Candidates among crystals that contain zinc with a prescribed minimum direct gap

Which of 16 crystals that contain zinc has a minimum direct gap of 0.30 eV, within 0.07 eV? Candidates were calculated one after another with SOGGA in VASP.

Below, the candidates are listed together with their mean nearest-neighbour distance, taken from earlier calculations.

```
candidate           mean nearest-neighbour distance (Å)
Zn3CdSeS3 (R3m)                                   2.363
ZnSe (zinc blende)                                2.433
ZnCdTeSe (Pmm2)                                   2.553
TaZn2N3 (Cmc2_1)                                  1.955
VZn2N3 (Cmc2_1)                                   1.859
Zn2BeSeS2 (I-4m2)                                 2.245
ZnTe (zinc blende)                                2.617
ZnHg2PbTe4 (R3m)                                  2.779
ZnTe (P6_422)                                     2.649
Zn3BeSeS3 (R3m)                                   2.209
Zn2CdSeS2 (I-4m2)                                 2.378
Zn3HgSeS3 (R3m)                                   2.364
Zn2PN3 (Cmc2_1)                                   1.755
MgZn2SeS2 (I-4m2)                                 2.366
Zn3Se2S (P3m1)                                    2.376
ZnTe (wurtzite)                                   2.616
```

In earlier results for crystals that contain zinc, those with a larger mean nearest-neighbour distance were mostly found to have a smaller minimum direct gap, and the candidates were selected accordingly.

1. With Zn3CdSeS3 as the first candidate, the minimum direct gap is 1.47 eV.
2. With the value above the target, we turned to ZnHg2PbTe4, whose mean nearest-neighbour distance is larger at 2.779 Å, giving 0.31 eV.

Since its value matches the target of 0.30 eV within the tolerance, this crystal is the one that was looked for.